For Al2InAsP2 (I-4m2), the biaxial strain in the (001) plane is sought at which its strain normal to the plane comes to 1.70 %, within 0.30 %, by means of revTPSS calculations performed with VASP. Calculations are available only at -3, -1.5, +1.5 and +3 %, so the answer can be given only in terms of these settings.

The first run, at +1.5 %, gives -1.63 %. It is established that a crystal that is stretched in a plane usually gets thinner across it. As the value found up to this point is too low, the search continued at -1.5 %, where the calculation gave 1.57 %. This lies within the tolerance of the target, and the search therefore ends here.